The question is which of 14 crystals of two elements has a density of 5.64 g/cm³, within 0.20 g/cm³. I calculate the density for one candidate at a time with SCAN in VASP 6.6.1. The table lists the known mean atomic mass of each candidate.

```
candidate,structure,mean atomic mass (u)
BAs,zinc blende,42.9
YSb,rock salt,105.3
CoO,WC type,37.5
Al2O3,P-3m1,20.4
CdSe,wurtzite,95.7
Be3C,I4/mmm,9.8
TiTe,zinc blende,87.7
TiPd,P4/mmm,77.1
SiO2,P6_422,20.0
ZrS,rock salt,61.6
ZnS,wurtzite,48.7
TlB,zinc blende,107.6
HfBe2,P6/mmm,65.5
AlP,zinc blende,29.0
```

I guide the choice by a trend seen in earlier results for crystals of two elements: those with a higher mean atomic mass mostly have a higher density. I start with AlP. Its density comes out as 2.36 g/cm³. Too low. The next candidate has a higher mean atomic mass: TiPd (77.1 u). The result is 8.46 g/cm³. Linear estimate from the last two results: the target at a mean atomic mass near 54.9 u. The closest remaining candidate is ZnS, with 48.7 u, and it yields 4.17 g/cm³. From a straight line through the previous two points, I expect the target at a mean atomic mass of roughly 58.4 u. I calculate ZrS (61.6 u), the nearest one left, and obtain 5.77 g/cm³. The result is close enough to 5.64 g/cm³, so this crystal is my answer.